**Searching among crystals of space group P2_1/m for a prescribed band gap**

To identify, among 13 crystals of space group P2_1/m, a crystal with a band gap of 2.869 eV to within 0.200 eV, PBEsol calculations in VASP are carried out for one candidate after another. The calculations start from structures that had been relaxed with PBE. The following table lists the known mean atomic mass of all candidates.

| candidate | mean atomic mass (u) |
|---|---|
| Zr2N2O | 45.29 |
| Ti2NiIrSi2 | 67.14 |
| RbHO | 34.16 |
| ZrGeO4 | 37.98 |
| NaBiO2 | 65.99 |
| NiPtSiGe | 88.62 |
| Sn3Te2 | 122.27 |
| TiVCo2Si2 | 45.47 |
| LaAsO3 | 52.37 |
| ZrHfO4 | 55.62 |
| BeAl2O4 | 18.14 |
| Ge2SnN4 | 45.71 |
| Cu2AgSn | 88.42 |

In earlier results for crystals of space group P2_1/m, the mean atomic masses and band gaps have mostly moved in opposite directions, a higher mean atomic mass usually meaning a smaller band gap. The selection follows this pattern.

First in line is TiVCo2Si2, with a calculated band gap of 0.000 eV. The next candidate, BeAl2O4, has a lower mean atomic mass, namely 18.14 u, since the last result was too low. Its value is 4.221 eV. The two most recent results, taken as lying on a straight line, indicate a mean atomic mass of approximately 26.89 u. RbHO, with 34.16 u, is closest to this and yields 2.844 eV. This is the crystal that was looked for, and no further candidates need be examined.